This search covers 9 crystals of space group I-43m. It looks for a mean nearest-neighbour distance of 2.54 Å, within 0.01 Å. Each run is a PBE calculation in SIESTA for a single candidate. The candidates and their known mean atomic masses are as follows.

| candidate | mean atomic mass (u) |
|---|---|
| Na3AsS4 | 34.02 |
| Na3SbS4 | 39.87 |
| Na3NbS4 | 36.26 |
| Tl3AsSe4 | 125.49 |
| Na3TaS4 | 47.27 |
| Na3SbSe4 | 63.33 |
| VTl3Se4 | 122.50 |
| TaTl3Se4 | 138.75 |
| NbTl3Se4 | 127.74 |

For crystals of space group I-43m, earlier results link the mean atomic mass to the mean nearest-neighbour distance. A higher mean atomic mass mostly means a larger mean nearest-neighbour distance. Candidates are chosen accordingly.

Tl3AsSe4 is calculated first. It gives 2.75 Å. The value lies above the target. So the next candidate should have a lower mean atomic mass. Na3SbS4 is chosen, at 39.87 u. Its result is 2.62 Å. Since the value is too high, Na3AsS4 follows. Its mean atomic mass of 34.02 u is lower. The calculation gives 2.49 Å. The value lies below the target. So the next candidate should have a higher mean atomic mass. Na3NbS4 is chosen, at 36.26 u. Its result is 2.55 Å. Na3NbS4 gives 2.55 Å. This is close enough to 2.54 Å. In total, four runs were made.